Among 12 crystals that contain scandium, the task is to identify a crystal whose volume per atom equals 12.896 Å³ within 0.400 Å³. Each candidate in turn is calculated with PET-OMat-S in UPET 0.3.1.

Each candidate's mean atomic mass is known from the outset and is listed below.

| candidate | structure | mean atomic mass (u) |
|---|---|---|
| ScAl2N3 | P3m1 | 23.49 |
| YScV2O8 | I-4 | 30.31 |
| Y3Sc2Ga3N8 | Cm | 42.37 |
| ScNb2AsS4 | P-3m1 | 54.24 |
| Sc3InN4 | I4/mmm | 38.21 |
| Sc6Al4GaInN12 | P-1 | 30.43 |
| ScF3 | R-3c | 25.49 |
| ScBiO3 | R3m | 60.39 |
| ScGaN2 | P-4m2 | 35.67 |
| Y3ScAu4 | Im-3m | 137.44 |
| YScAl2N4 | Cmmm | 30.48 |
| YSc3AlN5 | R3m | 32.08 |

For crystals that contain scandium, it is known from earlier results that the mean atomic mass and the volume per atom mostly rise together: those with a higher mean atomic mass tend to have a larger volume per atom. This served as a guide in choosing.

For Y3ScAu4, the first candidate, the volume per atom is 22.516 Å³.

The value exceeds the target, and the search therefore moves to a lower mean atomic mass. For ScBiO3, with a mean atomic mass of 60.39 u, the result is 15.118 Å³.

A straight line through the last two results puts the target at a mean atomic mass of about 37.25 u. Of the remaining candidates, Sc3InN4 comes nearest, with 38.21 u, and it gives 11.918 Å³.

By a linear estimate from the last two runs, the target lies at a mean atomic mass of about 44.99 u. The calculation for the nearest remaining candidate, Y3Sc2Ga3N8 with 42.37 u, gives 12.958 Å³.

This value meets the target within the tolerance, so this crystal is the one being looked for.